Among 8 crystals that contain cobalt, a crystal with a volume per atom of 11.0 Å³ (tolerance 0.3 Å³) was sought. Each candidate was calculated in turn with PBE in VASP 6.6.1.

The candidates and their known mean atomic mass were as follows.

```
candidate,mean atomic mass (u)
Zr2CoGe3Sn (Cmcm),82.57
Dy2Co3Si3Sn2 (Ibam),82.35
MnCoNiCu (P4mm),59.03
Hf2Co21C6 (Fm-3m),57.47
V3AlCo2 (Fd-3m),49.61
CoRuSiGe (Pm),65.18
MgCoO2 (Cm),28.81
Co4NiPdGe2O8 (C2/m),42.13
```

The candidates were ordered using a trend found in earlier results for crystals that contain cobalt: those with a higher mean atomic mass mostly had a larger volume per atom. Hf2Co21C6 was calculated first. Its volume per atom came out at 9.8 Å³. To bring the value up, a higher mean atomic mass was needed. CoRuSiGe, at 65.18 u, was calculated and returned 13.5 Å³. A straight-line estimate through the two latest results pointed to a mean atomic mass near 59.97 u. Among the candidates left, MnCoNiCu (59.03 u) was closest. Its result was 11.4 Å³. The search was closed after three runs with no crystal found. The guiding rule and the results placed the required mean atomic mass between 57.47 u and 59.03 u. No remaining candidate had a mean atomic mass in that interval. The nearest value recorded was 11.4 Å³, for MnCoNiCu.